**Adjustment of biaxial strain in the (001) plane to set the volume per atom of HfPd2 (I4/mmm)**

At what biaxial strain in the (001) plane does the volume per atom of HfPd2 (I4/mmm) equal 17.32 Å³ to within 0.02 Å³? This is determined by PBE calculations in Quantum ESPRESSO. Only the settings 0, +0.8, +1.6 and +2.4 % can be computed.

Starting at 0 %, the result is 17.18 Å³. The current result is too low, and stretching a crystal usually gives it more volume. The search therefore moves to +0.8 %. Result: 17.32 Å³. The tolerance is met, and no further runs are needed. The search took two runs.